The task is to find the biaxial strain in the (0001) plane that brings the mean nearest-neighbour distance of Ge3N4 (P6_3/m) to 1.8358 Å, within 0.0010 Å. Each run is a calculation with PBEsol in GPAW. Runs are possible only at the settings -1.2, 0, +1.2 and +2.4 %.

At 0 %, the calculation gives 1.8456 Å.

We have a value that is too high. It is known that stretching a crystal usually moves its atoms apart. That points the search toward -1.2 %. With -1.2 % we obtain 1.8352 Å.

The value matches the target within the tolerance. The search is complete after two runs.